### Search for a given longitudinal speed of sound among crystals of space group P4/mmm that contain carbon

Calculations with PBEsol in the unnamed code, done one candidate at a time, are used to find which of 13 crystals of space group P4/mmm that contain carbon has a longitudinal speed of sound of 9.582 km/s within 0.100 km/s.

Known values of the volume per atom from earlier calculations are collected for all candidates here.

```
candidate  volume per atom (Å³)
TaAlC2                   10.360
Ta2NbVC4                 10.520
ZrTaC2                   11.726
TiNbAsC                  13.883
ZrTiC2                   11.416
TiTaC2                   10.462
TiTa2VC4                 10.225
HfTaC2                   11.505
Ti2TaNbC4                10.482
ZrCrCN                   10.594
TiAlC2                    9.825
ZrHfSiC                  15.646
HfTiCO                   10.750
```

Within crystals of space group P4/mmm that contain carbon, earlier results link a larger volume per atom to a lower longitudinal speed of sound in most cases, which guides the choice of candidates.

1. The search opens with Ta2NbVC4, whose longitudinal speed of sound comes out as 7.519 km/s.
2. Since the result falls short of the target, TiAlC2 follows, its volume per atom being smaller at 9.825 Å³. The result is 9.527 km/s.

This crystal matches the target of 9.582 km/s and is the one that was looked for. The search ends after two runs.